## Screening of crystals that contain oxygen for a prescribed minimum direct gap

The minimum direct gap is calculated with PBE+SOC in Elk 10.4.9 for one candidate at a time, until one of 8 crystals that contain oxygen gives 4.777 eV within 0.060 eV. Relaxation of the crystal structures had been carried out with PBEsol in advance. Each candidate is listed below together with its known mean atomic mass.

```
candidate                  mean atomic mass (u)
SrO (rock salt)                           51.81
AlBiO3 (P4mm)                             56.79
CaTiO3 (cubic perovskite)                 27.19
BaTiO3 (cubic perovskite)                 46.64
AlBiO3 (cubic perovskite)                 56.79
WO3 (ReO3 type)                           57.96
MgO (rock salt)                           20.15
SrTiO3 (cubic perovskite)                 36.70
```

For crystals that contain oxygen, earlier calculations indicate that the minimum direct gap is mostly smaller where the mean atomic mass is higher. Candidates are selected with this in mind.

The first candidate is AlBiO3 (P4mm), with a minimum direct gap of 2.358 eV.

Too low. A lower mean atomic mass is chosen next, that of MgO (20.15 u), which yields 4.745 eV.

The search among the crystals ends here, since this one fulfils the condition.